Our goal here is a mean nearest-neighbour distance of 2.130 Å for SrCaCu2O4 (P4/mmm), within 0.001 Å. We vary the biaxial strain in the (001) plane and calculate each setting with MACE-MPA-0 in MACE 0.3.16. The settings we can actually compute are -0.5, 0, +0.5 and +1 %, and that is the full list.

Our first try is at 0 %, and it comes out at 2.113 Å.

Right now we are too low. Here the physics helps: stretching a crystal usually moves its atoms apart. That points us to +0.5 %, which gives 2.121 Å.

If we draw a straight line through the last two points, it reaches the target near +1.06 %. We run the closest available setting, +1 %, and get 2.130 Å.

Close enough: the result sits within the tolerance, so the search ends here.